## Finding a target minimum direct gap among crystals that contain bismuth

Our goal is a minimum direct gap of 3.928 eV, within 0.100 eV, among 11 crystals that contain bismuth. We run HSE06@PBE in GPAW 26.7.0 on one candidate at a time. Before running these calculations, we relaxed all structures with PBE.

Each candidate comes with a known mean atomic mass, listed below.

| candidate | mean atomic mass (u) |
|---|---|
| Cs2RbBiF6 (Fm-3m) | 67.43 |
| TaBiO4 (P-4m2) | 75.65 |
| Ag6BiSbSe6 (R3) | 103.70 |
| Cs4NbBiI12 (R-3m) | 130.91 |
| Cs3BiSbI9 (P3m1) | 133.68 |
| La2InBiO6 (P-6m2) | 69.76 |
| TaBiO4 (I4_1/amd) | 75.65 |
| RbZr2BiO6 (P4/mmm) | 57.29 |
| Sr2TaBiO6 (I4/m) | 66.12 |
| LaAl2BiO6 (P4/mmm) | 49.78 |
| Sr4Bi2O (I4/mmm) | 112.06 |

Among crystals that contain bismuth, a higher mean atomic mass mostly goes with a smaller minimum direct gap, according to earlier results. That helps us decide which candidate to try.

Our first candidate, Cs4NbBiI12, gives a minimum direct gap of 1.396 eV. That is too low, so we move to a crystal with a lower mean atomic mass: TaBiO4 (P-4m2), at 75.65 u. It gives 2.744 eV. We are below the target. The next crystal, LaAl2BiO6, has a lower mean atomic mass (49.78 u) and gives 4.622 eV. A straight line through the last two results puts the target at a mean atomic mass of about 59.34 u. Among the remaining candidates, RbZr2BiO6 comes nearest (57.29 u), and it gives 4.046 eV. A linear estimate from the last two results points to a mean atomic mass of roughly 58.83 u. The closest candidate left is Sr2TaBiO6, at 66.12 u, which gives 3.900 eV. This is the one we were looking for, found after five runs.